### Which biaxial strain in the (11-20) plane gives MoSe2 (P6_3/mmc) the required reflectance at 589 nm

LAK calculations in VASP 6.6.1 locate the biaxial strain in the (11-20) plane that gives MoSe2 (P6_3/mmc) a reflectance at 589 nm of 40.7 %, within 0.1 %. The structures are relaxed with HSE06+D3 first and then used as they are. We can run calculations only at 0, +0.8, +1.6 and +2.4 %.

At 0 %, the first run yields 41.1 %. The search opens at the extreme end of the range, and the result there is too high. That leaves settings on one side only. We run +1.6 % next and obtain 40.1 %. A straight line through the last two runs reaches the target at about +0.64 %. The nearest available setting is +0.8 %, which gives 40.6 %. This lies within the tolerance around the target of 40.7 %, so the search stops after three runs.